## Tuning the minimum direct gap of GaBSbP (P3m1) by biaxial strain in the (0001) plane

The task is to find the biaxial strain in the (0001) plane at which GaBSbP (P3m1) has a minimum direct gap of 0.66 eV, within 0.02 eV. The runs use PBEsol+D3(BJ) in SIESTA 5.4.2. Before these calculations, the structures were relaxed with PBEsol. The calculations can be done at 0, +1, +2 and +3 % and at no other setting.

Start at 0 %. Result: 0.97 eV. The first run used a setting at one end of the range. Its result was too high. Only settings on one side remain. The next run uses +1 % and gives 0.81 eV. Draw a straight line through the last two results. It meets the target at roughly +1.9 %. Next run: +2 %, giving 0.65 eV. The result is close enough to the target 0.66 eV. No further run is needed.